Among 11 crystals that contain silver, one with a maximum zone-centre phonon frequency without LO shift of 171.6 cm⁻¹ is sought, within 5.0 cm⁻¹. The candidates are calculated one by one with PET-OMAD-S in UPET.

For reference, the table gives the mean nearest-neighbour distance of all candidates. The numbers are from earlier calculations.

```
candidate	mean nearest-neighbour distance (Å)
LiAgCl2 (P4/mmm)	2.66
GaAgO2 (P6_3/mmc)	2.02
AgIrRu2 (Pmmm)	2.63
In2Ag2Sn (Cm)	2.92
NaAg2SbTe4 (I-42m)	2.80
AgAuPd6Sn4 (C2/m)	2.71
Cs2InAgCl6 (Fm-3m)	2.77
AgAu (P4/mmm)	2.85
AlAgGe (half-Heusler)	2.65
In5Ag9 (P3m1)	2.90
Al2CuAg (P-3m1)	2.49
```

Among crystals that contain silver, a larger mean nearest-neighbour distance usually goes with a lower maximum zone-centre phonon frequency without LO shift. The search uses this to pick the next candidate.

The search starts with AgIrRu2. The result is 221.9 cm⁻¹. This lies above the target. Next is AgAuPd6Sn4, whose mean nearest-neighbour distance is larger, at 2.71 Å. Its result is 187.2 cm⁻¹. By a straight line through the last two results, the target lies near a mean nearest-neighbour distance of 2.75 Å. The next candidate is Cs2InAgCl6, with 2.77 Å. It gives 271.9 cm⁻¹. The result for Cs2InAgCl6 moved away from the target, against the rule of thumb. So the mean nearest-neighbour distance is not all that counts. The search goes on. A larger mean nearest-neighbour distance should lower the result, so we calculate In2Ag2Sn, with 2.92 Å, and find 140.3 cm⁻¹. A linear estimate from the last two results points to a mean nearest-neighbour distance near 2.88 Å. The closest remaining candidate is In5Ag9 (2.90 Å). Its result is 173.7 cm⁻¹. This crystal meets the target. No further candidates were checked.